**Ti2Ni2N3F3 (R3): solving for the biaxial strain in the (0001) plane at a wanted strain normal to the plane**

Target: strain normal to the plane of Ti2Ni2N3F3 (R3) equal to -0.807 % within 0.200 %, varying biaxial strain in the (0001) plane. Method PBE, code VASP. The setting can only take the values -2, -1, +1 and +2 %.

At +2 % the result is -1.660 %. The last value is too low, and a crystal that is stretched in a plane usually gets thinner across it. The next setting is therefore +1 %, with a result of -0.851 %. That is close enough to -0.807 % to be within the tolerance, so no further runs are needed.